## TaVN2 (P-6): reaching a target density of states near the Fermi level by varying the share of V replaced by Nb

Question: at which share of V replaced by Nb does the density of states near the Fermi level of TaVN2 (P-6) reach 0.231 states/eV per atom, within 0.008 states/eV per atom? Calculations with RPBE in VASP 6.6.1 answer it. Runs are available only at 0, 33.3, 66.7 and 100 %.

Starting at 66.7 % gives 0.182 states/eV per atom. Too low. A second run at 100 % shows which way to go. It gives 0.137 states/eV per atom. By a straight line through the last two results, the target lies near 30 %. So the next run is at 33.3 %. It gives 0.210 states/eV per atom. A straight line through the two latest runs meets the target at about 14 %. At 0 %, the nearest setting, the run gives 0.249 states/eV per atom. Neither 0 % nor 33.3 % gives a result within the tolerance, though 0.231 states/eV per atom lies between the two. The best available is 0 %, which gives 0.249 states/eV per atom. Interpolating linearly gives about 15 % for the target.